**Which of the crystals that contain sulfur has the wanted effective hole mass**

There are 9 crystals that contain sulfur to choose from. The target is an effective hole mass of 0.802 mₑ, with a tolerance of 0.040 mₑ. The candidates are calculated one after another with PBE+D3(BJ) in VASP. For each candidate, the minimum direct gap is already known from earlier work. The table shows these values.

| candidate | structure | minimum direct gap (eV) |
|---|---|---|
| ZnHgS2 | P3m1 | 0.448 |
| Ga2In6Se5S3 | Pm | 0.561 |
| In2SeS | P2_1/m | 1.209 |
| ZrHfS4 | P2/m | 0.902 |
| MoSeS | Imm2 | 1.313 |
| Sb4S4I3Br | Pm | 1.489 |
| Sb4Se5S | Pmn2_1 | 0.836 |
| WMo3TeS7 | P3m1 | 1.164 |
| W2Mo2TeS7 | P3m1 | 1.116 |

Earlier results for crystals that contain sulfur show a trend. Those with a larger minimum direct gap mostly have a larger effective hole mass. We use this to guide the choice. First, Sb4S4I3Br is calculated. The result is 1.079 mₑ. The last result is above the target. So I looked for a smaller minimum direct gap. In2SeS has a minimum direct gap of 1.209 eV and gives 0.271 mₑ. A linear estimate from the last two results gives a minimum direct gap of about 1.393 eV. The closest remaining candidate is MoSeS, at 1.313 eV. Its result is 0.824 mₑ. The result lies within the tolerance. This crystal is the answer, found after three runs.